This section finds the pressure giving AlBiO3 (cubic perovskite) a density of 9.24 g/cm³, within 0.02 g/cm³, using PBEsol calculations in ABINIT. The permitted settings are 0, 2, 4, 6 and 8 GPa. No other values can be requested.

The search starts at 0 GPa, which gives 8.92 g/cm³. The current value is too low. Since pressure raises the density, the next setting is 4 GPa, which gives 9.09 g/cm³.

A linear estimate based on the last two runs gives 7.5 GPa. The closest available setting is 8 GPa. It yields 9.25 g/cm³. That lies within the tolerance, so no further runs are made.